It is to be determined at which biaxial strain in the (010) plane the in-plane stress of SnSe (Cmcm) reaches -2.009 GPa, within 0.200 GPa. This is answered by calculations with rev-vdW-DF2 in VASP 6.6.1. Calculations can be performed only at -2, -1, +1 and +2 %.

Starting at +2 %, the first result is 2.218 GPa.
The next setting is -1 %, since the value so far is too high and more stretching needs more tensile stress. The run with -1 % returns -1.276 GPa.
A linear estimate places the target at about -1.6 %. Since -2 % is the nearest setting available, the next run is made there, with a result of -2.457 GPa.
The target of -2.009 GPa is bracketed by the results for -2 % and -1 %, two adjacent settings, and no further setting can be tried. Since neither result is within the tolerance, the search is ended without a match. The closest result, -2.457 GPa, belongs to -2 %. Interpolating linearly gives about -1.6 % for the target.